The question here is which of 10 crystals that contain aluminium has an elastic constant C44 of 42 GPa, within 3 GPa. We calculate the elastic constant C44 for one candidate at a time with PET-MAD-S 1.6+D3(BJ) in UPET 0.3.1. We start from the formation energy of the candidates, which earlier calculations have already provided.

```
candidate,structure,formation energy (eV/atom)
Al4GaInAs6,P3m1,-0.5095
Al3GaSbAs3,R3m,-0.4349
Al5SbAs3P,R3m,-0.5091
Al5GaN6,P31m,-1.5316
Al5AsP4,R3m,-0.6886
Y2Sc3Al2N7,R3m,-1.8762
Al5Sb4As,I-4,-0.2867
AlIn4Sb2P3,R3m,-0.2792
Al2BAsP2,P3m1,-0.2883
AlBPN,P3m1,-0.8815
```

To choose among the candidates, we lean on earlier results for crystals that contain aluminium. In those, a higher formation energy mostly came with a lower elastic constant C44.

The first candidate is Al3GaSbAs3, and its elastic constant C44 comes out as 32 GPa. The result is below the target, so we move to a lower formation energy and try Al4GaInAs6, at -0.5095 eV/atom. It gives 30 GPa. The result for Al4GaInAs6 moved away from the target, against the rule of thumb, so the formation energy is not all that counts here. We carry on with the search. Since that falls short, we go for a lower formation energy. Al5AsP4, with a formation energy of -0.6886 eV/atom, gives 41 GPa. So this crystal matches within the tolerance, and the search stops here.